## How the strain normal to the plane of Sr3Ru2SnO9 (Cmmm) responds to biaxial strain in the (001) plane

This search looks for the biaxial strain in the (001) plane that brings the strain normal to the plane of Sr3Ru2SnO9 (Cmmm) to -0.80 %. A deviation of up to 0.08 % is accepted. All runs use PBE in VASP 6.6.1. Runs were possible only at the settings -1.5, -0.75, +0.75 and +1.5 %.

A first calculation at -1.5 % returns 0.83 %. The result so far is too high. It is known that a crystal that is stretched in a plane usually gets thinner across it. The next run therefore uses -0.75 %. It gives 0.40 %.

The last two runs suggest, on a straight line, a setting of about +1.34 %. The closest available choice is +1.5 %, which gives -0.76 %. This is close enough to the target value of -0.80 %. The search therefore ends.